To locate the biaxial strain in the (001) plane at which SiO2 (rutile) attains a minimum direct gap of 5.08 eV within 0.02 eV, we performed PBEsol calculations in VASP at several settings. The setup permits computations at -0.75, 0, +0.75 and +1.5 %, and no further settings are included in the series.

We begin at 0 %, where the calculation yields 5.32 eV. This value is too high, and since a single run does not show which way to go, a second run is made at -0.75 %. It gives 5.45 eV. The linear estimate from the last two runs places the target at roughly +1.38 %, so the next run is made at +1.5 %, the nearest setting available. It gives 5.08 eV. Since this falls inside the tolerance, the search ends, after three runs in total.